Search among crystals that contain germanium for a given minimum direct gap

The question is which of 9 crystals that contain germanium has a minimum direct gap of 1.10 eV, within 0.03 eV. The minimum direct gap is calculated for one candidate at a time with SCAN in VASP. All calculations start from structures previously relaxed with rev-vdW-DF2. Each candidate's mean atomic mass, known beforehand, appears in the table below.

| candidate | mean atomic mass (u) |
|---|---|
| GeSnS2 (Pmc2_1) | 63.9 |
| GeBi2Sb2Te7 (P-3m1) | 135.6 |
| MgGeTeSe (P-6m2) | 75.9 |
| GeSnO2 (Pmc2_1) | 55.8 |
| GaGe2BiS5 (P3m1) | 64.9 |
| GaGe2BiSe5 (P3m1) | 91.0 |
| MgGeO2 (P4mm) | 32.2 |
| GeSnSe2 (P2_1/m) | 87.3 |
| GeSnSe2 (Pmc2_1) | 87.3 |

In earlier results for crystals that contain germanium, the minimum direct gap is mostly smaller where the mean atomic mass is higher. This is used to choose the next candidate. First in line is GaGe2BiS5, whose minimum direct gap is 0.71 eV. Since the result is below the target, the next candidate has a lower mean atomic mass. The choice is MgGeO2 (32.2 u), which gives 1.11 eV. Here the search stops, since this crystal meets the target within the tolerance.